Target: a surface energy of 0.152 J/m² for CrTe (NiAs type), within 0.001 J/m². I vary the thickness of a film with (10-10) faces and calculate with CHGNet 0.3.0, using the chgnet package. Only 3.6, 7.1, 10.7 and 14.3 Å can be computed, so I stay with those.

First run, at 3.6 Å: 0.361 J/m². I started at one end of the available settings and the value was too high. Every remaining setting lies on one side. With 10.7 Å the value is 0.155 J/m². Still short of the target. I move further, to 14.3 Å: 0.152 J/m². This is close enough to 0.152 J/m². The search ends after three runs.